Our aim is a band gap of 1.587 eV for WMo3O12 (Pm), within 0.030 eV, by choosing the biaxial strain in the (001) plane. We find the right setting through rev-vdW-DF2 calculations done with Quantum ESPRESSO 7.5. For this question, results are available only for 0, +1.5, +3 and +4.5 %.

Our starting point is 0 %. There the result is 1.351 eV. Since the first run sat at an extreme setting and gave too low a value, only one direction is left to search. The next run used +1.5 %. It gave 1.588 eV. That lies close enough to the target of 1.587 eV, and the search is complete after two runs.